To find a crystal among 13 point defects in crystals that contain zirconium with a change in volume per atom of 0.79 % (within 0.10 %), candidates were calculated one after another at the PBE+D3(BJ) level using the unnamed code. For each candidate, the table below gives the distance to the site's neighbours obtained in earlier calculations.

| candidate | crystal structure | defect | mean distance to neighbours (Å) |
|---|---|---|---|
| Zr2TeS3 | P3m1 | Sb-doped, +3% biaxial strain in the (0001) plane, cell of 24 atoms | 2.8682 |
| ZrTiS4 | P-3m1 | V-doped, cell of 24 atoms | 2.4046 |
| ZrTi2SnTe8 | P2/m | In-doped, cell of 48 atoms | 2.9623 |
| ZrTiSe2S2 | P3m1 | Br-doped, cell of 36 atoms | 2.7870 |
| ZrSnSe4 | P-3m1 | 11.1% In | 2.7795 |
| ZrSn2SeS5 | P3m1 | 5% As | 2.7334 |
| ZrHfBr8 | P2 | Se-doped, cell of 40 atoms | 2.5082 |
| ZrSeS | P3m1 | I-doped, cell of 27 atoms | 2.9648 |
| ZrHf2Te3Se3 | P3m1 | Ti-doped, cell of 36 atoms | 2.6971 |
| ZrTi2Se5S | P3m1 | 20% Bi | 3.0265 |
| ZrVS4 | P-6m2 | P-doped, +1% biaxial strain in the (0001) plane, cell of 24 atoms | 2.5579 |
| ZrGeTe4 | Cmc2_1 | Sb-doped, cell of 36 atoms | 2.9296 |
| ZrHfTe2S2 | P3m1 | 12.5% I | 2.9372 |

Since earlier results for point defects in crystals that contain zirconium show that a larger distance to the site's neighbours mostly goes with a larger change in volume per atom, the candidates are chosen with this in mind.

1. A first calculation for Br-doped ZrTiSe2S2 gives 1.07 %.
2. Being too high, this led us to a candidate with a smaller distance to the site's neighbours, namely ZrSn2SeS5 with 5% As (2.7334 Å), for which the calculation gives 0.75 %.

The search therefore ends with this crystal, which is the one that was sought.